The biaxial strain in the (10-10) plane is sought at which GePb2Se3 (P-3m1) has a density of 7.67 g/cm³, within 0.01 g/cm³, using calculations with PBEsol in VASP. Calculations are available only at -0.5, 0, +0.5 and +1 %.

A first calculation at 0 % gives 7.71 g/cm³. Since stretching a crystal usually lowers its density and the present value is too high, +1 % is the natural next setting. It yields 7.63 g/cm³. A linear estimate from the last two runs puts the target near +0.50 %. The closest setting available is +0.5 %, which gives 7.67 g/cm³. This falls within the tolerance, which concludes the search.

The table below summarizes every run, arranged in the sequence in which it was performed.

```
strain (%)  density (g/cm³)
0                      7.71
1                      7.63
0.5                    7.67
```